### Locating a target formation energy among crystals that contain titanium

Suppose we need a crystal with a formation energy of -0.68 eV/atom, within 0.10 eV/atom, from a set of 14 crystals that contain titanium. Calculations with PBE in Quantum ESPRESSO 7.5 are done for one candidate after another.

Earlier calculations give the volume per atom for every candidate, as listed in the following table.

\begin{tabular}{lr}
\hline
candidate & volume per atom (Å³) \\
\hline
HfTi3N4 (C2/m) & 10.2 \\
ZrHfTi2N4 (Cmmm) & 10.9 \\
TiNb3N4 (Pm-3m) & 10.6 \\
SrCaHfTiO6 (F-43m) & 13.0 \\
Ti4Ru2CN (P-3m1) & 12.5 \\
Ti2NbN3 (C2/m) & 10.0 \\
Ti3AlGe2 (P6\_3/mmc) & 18.1 \\
Ti3Co3Si2Ge (P-62m) & 13.3 \\
Ti2NbVO8 (Cmm2) & 10.9 \\
Ti4AlGeC2 (P-6m2) & 13.7 \\
TiAl2Co (R-3m) & 14.6 \\
TiMo4 (I4/m) & 15.7 \\
Cs2TiWI6 (P-3m1) & 39.4 \\
Ti3Nb2C2N3 (R3m) & 10.3 \\
\hline
\end{tabular}

In earlier results for crystals that contain titanium, the volume per atom and the formation energy mostly rise together, those with a larger volume per atom having a higher formation energy. We follow this trend in choosing.

1. A first calculation for Ti2NbN3 yields a formation energy of -1.50 eV/atom.
2. Being below the target, this points to a larger volume per atom, so we try TiMo4 at 15.7 Å³. It yields -0.12 eV/atom.
3. Joining the two most recent results by a straight line, the target should lie at a volume per atom of roughly 13.4 Å³. We therefore try Ti3Co3Si2Ge (13.3 Å³) and obtain -0.71 eV/atom.

It matches the target of -0.68 eV/atom, and the search stops with this crystal.